At which strain along [0001] under uniaxial stress does the volume per atom of MgZnSe2 (R-3m) reach 20.043 Å³, within 0.020 Å³? We answer this with PBE calculations in VASP. You can only run the calculation at the following settings: -3.6, -2.4, -1.2 and 0 %.

The calculation at 0 % comes out at 20.155 Å³. The current value is too high. We know that stretching a crystal usually gives it more volume. That points to -2.4 % as the next setting, and it gives 19.905 Å³. Drawing a straight line through the last two results, we expect the target at about -1.1 %. We run at the closest available setting, -1.2 %, and get 20.029 Å³. We are within the tolerance now, so the search stops here after three runs.

All runs so far are summarised below, listed in the order in which they were made.

| strain (%) | volume per atom (Å³) |
|---|---|
| 0 | 20.155 |
| -2.4 | 19.905 |
| -1.2 | 20.029 |